## Matching a wanted ionisation energy across films that contain aluminium

Which of 9 films that contain aluminium has an ionisation energy of 6.543 eV within 0.060 eV? Ionisation energy is calculated one candidate at a time with vdW-DF-C09 in SIESTA 5.4.2. Prior structure relaxation: PBEsol. Below are the band gaps of all candidates, as calculated earlier.

```
candidate          crystal structure    film  band gap (eV)
AlB3PN3(010)                      Cm   7.0 Å           0.84
Al2O3(0001)                     R-3c  13.0 Å           5.01
AlGa3AsP3(11-20)                 R3m   9.7 Å           0.85
AlGa5N6(10-10)                  P31m  14.3 Å           2.16
Al3Ga2AsP4(11-20)                R3m   3.9 Å           2.00
AlGa2SbAs2(100)               Pmn2_1   4.1 Å           1.55
AlInCu2O4(010)                  C2/m   6.1 Å           0.53
Li3Al2GaO6(010)                 C2/m  12.8 Å           3.48
ScAlO3(11-20)                    R3c   5.1 Å           3.68
```

In earlier results for films that contain aluminium, band gaps and ionisation energies mostly rise together: a larger band gap usually means a higher ionisation energy. This guides the choice.

Candidate 1 is Al3Ga2AsP4(11-20), with an ionisation energy of 5.630 eV.

Since the result falls short, the next pick has a larger band gap: ScAlO3(11-20) at 3.68 eV, yielding 6.525 eV.

Match found after two runs: this crystal meets 6.543 eV within tolerance.